The aim is to find, among 10 crystals that contain niobium, a crystal whose formation energy comes to -3.2948 eV/atom within 0.1000 eV/atom. The formation energy of one candidate at a time is calculated with r2SCAN+D3(BJ)-ATM in the unnamed code.

The table below shows the volume per atom of every candidate, as known from earlier calculations.

| candidate | volume per atom (Å³) |
|---|---|
| Nb2CuIr (Pmm2) | 15.31 |
| Nb2Br7Cl (Cm) | 28.89 |
| TiNb2SnS8 (P3m1) | 20.44 |
| NbMoSe4 (Pmma) | 21.50 |
| NbCl5 (Cmcm) | 25.91 |
| Nb2PdSe2S4 (C2/m) | 20.41 |
| Y2TaNbO8 (C2) | 12.20 |
| Ba2NbBiO6 (P4/mmm) | 15.69 |
| CsKNb2O6 (R3m) | 13.98 |
| Sr2NbInO6 (Fm-3m) | 13.57 |

In earlier results for crystals that contain niobium, a higher formation energy mostly appears together with a larger volume per atom, and the search used this relation to decide which candidates to calculate. A first calculation, for TiNb2SnS8, returns -1.1416 eV/atom. To bring the value down, the search turns to Sr2NbInO6, which has a smaller volume per atom of 13.57 Å³. Its result is -2.8989 eV/atom. Drawing a straight line through the two most recent results places the target near a volume per atom of 12.02 Å³. The nearest remaining candidate is Y2TaNbO8 (12.20 Å³), which yields -3.5432 eV/atom. For this search, the expected volume per atom lay between 12.20 Å³ and 13.57 Å³, as indicated by the results so far and by the rule used to choose candidates. Since no untried candidate has a volume per atom in that window, the search was ended there. The closest value came from Y2TaNbO8, at -3.5432 eV/atom.